A value of the thickness of a film with (100) faces is looked for at which the density of states near the Fermi level of MnAlGe (P4/nmm) lies within 0.010 states/eV per atom of 0.671 states/eV per atom. The calculations are done in GPAW with PBEsol. The choice of settings is limited, since a run can be set up only at 3.8, 5.8, 7.7 and 9.6 Å.

At 3.8 Å, the first run gives 0.821 states/eV per atom. The search was started at an extreme setting, and the result came out too high. Only one direction is left open. With 5.8 Å, the next run yields 0.785 states/eV per atom.

The target has not yet been reached, although the last step went the right way. A run further on, at 7.7 Å, gives 0.670 states/eV per atom. The target is therefore met within the tolerance, and the search ends here after three runs.

All runs described above are listed in the table below, in the order in which they were made.

```
thickness (Å)  DOS within 0.2 eV of the Fermi level (states/eV per atom)
3.8                                                                0.821
5.8                                                                0.785
7.7                                                                0.670
```